# Which of the crystals that contain iron has the wanted net spin moment per atom?

Question: which of these 13 crystals that contain iron reaches a net spin moment per atom of 0.9 μB, within 0.1 μB? We answer it with PBEsol in GPAW 26.7.0, one candidate per run.

Earlier calculations provide one more number per candidate, the density of states near the Fermi level. See the table.

```
candidate	DOS within 0.2 eV of the Fermi level (states/eV per atom)
Fe3Cu5 (P4mm)	0.68
Al3Fe5 (Cmmm)	0.97
In8CdFe (C222)	0.57
SrZrFe2O6 (Imm2)	0.54
Fe5Ni (C2/m)	1.11
Sc3FeC4 (Immm)	0.37
SrCaNbFeO6 (F-43m)	0.37
Fe2Si (P-3m1)	0.59
Fe3Mo3Sn2 (Amm2)	0.64
FeNi (Pmmn)	0.88
Fe2Co2BC (Pm)	0.85
YFeAsO (P4/nmm)	0.47
Sr2CrFeSe6 (Fm-3m)	0.92
```

Among crystals that contain iron, the net spin moment per atom is mostly larger where the density of states near the Fermi level is higher. This is known from earlier results. We choose candidates with it in mind.

For SrZrFe2O6, the first candidate, the net spin moment per atom is 0.6 μB. The value is below the target. So the next crystal should have a higher density of states near the Fermi level. Fe3Mo3Sn2 has 0.64 states/eV per atom, and it gives 0.9 μB. The search ends here, after two runs. This is the crystal we looked for.